# Selecting among crystals that contain tin by Debye temperature

The question is which of 8 crystals that contain tin has a Debye temperature of 194.16 K, within 8.00 K. The Debye temperature is calculated with MACE-MPA-0 in MACE, for one candidate at a time.

For each candidate, the mean nearest-neighbour distance is already known from earlier calculations. The following table gives these values.

```
candidate,mean nearest-neighbour distance (Å)
CdSnAs2 (I-42d),2.665
Si5Sn2Pb (Cmm2),2.496
CdGe2SnO7 (C2),1.835
MgSnSeC (R3m),2.264
Sn3Te2S (P-3m1),3.076
Sr2SnPbO6 (Fm-3m),2.246
ZnSn2PbO6 (R3),2.126
Si4Ge3Sn2Pb2C5 (Pm),2.091
```

Earlier work on crystals that contain tin gives a rule. A larger mean nearest-neighbour distance mostly means a lower Debye temperature. The search follows this rule.

ZnSn2PbO6 is the first candidate. Its Debye temperature is 394.03 K. The value is too high. So the search moves to a larger mean nearest-neighbour distance. The next candidate is Sn3Te2S (3.076 Å), which gives 197.32 K. This crystal fits. Two runs were made in all.